For SiGeC14 (Imm2), the biaxial strain in the (100) plane is sought at which the mean nearest-neighbour distance equals 1.5841 Å within 0.0007 Å. All runs use CHGNet 0.3.0 in the chgnet package. Of all possible settings, only -0.75, 0, +0.75 and +1.5 % are covered by calculations.

A first calculation at 0 % returns 1.5886 Å. The value so far is too high. Since stretching a crystal usually moves its atoms apart, the next setting is -0.75 %, on the side this points to. It gives 1.5841 Å. With that, the result lies within the tolerance, and the search stops after two runs.